For AlInBi2 (P-4m2), the biaxial strain in the (001) plane is to be found at which the mean nearest-neighbour distance equals 2.862 Å within 0.001 Å. To this end, a series of calculations is performed in GPAW with revPBE. Runs were possible at 0, +0.8, +1.6 and +2.4 % only, and the discussion below is confined to these settings.

As a starting point, the calculation at +0.8 % gives 2.870 Å.

At 0 %, the calculation gives 2.861 Å. This setting was selected because the preceding value was too high and because stretching a crystal usually moves its atoms apart. The deviation from the target is within the tolerance. The search is accordingly complete after two runs.